This search looks for the pressure that brings the density of Al3Cu2Ru5 (P2/m) to 9.9 g/cm³ within 0.1 g/cm³, using GPAW 26.7.0 with PBEsol. The settings available for a run are 0, 5, 10, 15 and 20 GPa, and nothing in between.

At 0 GPa, the first calculation comes out at 9.2 g/cm³. The result so far is too low. Since pressure raises the density, the next run moves to 10 GPa, which gives 9.5 g/cm³.

From the last two runs, a linear estimate lands at about 23.3 GPa. The closest setting we have is 20 GPa. There the value is 9.9 g/cm³. This is within the tolerance of the target, so the search stops here.